Among 13 crystals that contain arsenic, which one has a maximum zone-centre phonon frequency without LO shift of 363.3 cm⁻¹ (within 10.0 cm⁻¹)? We compute candidates singly with PET-OMAD-S in UPET 0.3.1. The table below lists the known mean atomic mass of each candidate.

```
candidate     structure  mean atomic mass (u)
Zn2AsH           P4/mmm                    52
VInHg2As4           I-4                   108
SrAgAs         P4_2/mmc                    90
In7As2N5            R3m                    73
Al4As3P           I-42m                    45
Ca2Si2As3Br3         Cm                    60
Ga4InSb2As3          Cm                    86
MoAs             I4_1md                    85
ScAlInAs3          Imm2                    69
Mg2BeAsP           P3m1                    33
IrAsSe            P2_13                   115
Al2Ga2InAs5        Imm2                    68
AlGa3As3P            Pm                    61
```

For crystals that contain arsenic, earlier results link a higher mean atomic mass mostly to a lower maximum zone-centre phonon frequency without LO shift. We pick candidates with this in mind. The first candidate is Ga4InSb2As3, and its maximum zone-centre phonon frequency without LO shift comes out as 242.7 cm⁻¹. Too low, so we turn to a lower mean atomic mass and pick Ca2Si2As3Br3 (60 u). The result is 401.9 cm⁻¹. A linear estimate from the last two results suggests a mean atomic mass of roughly 66 u. The closest remaining candidate is Al2Ga2InAs5 (68 u), which yields 369.3 cm⁻¹. This meets the target 363.3 cm⁻¹, so this crystal is the one we look for. The search ends after three runs.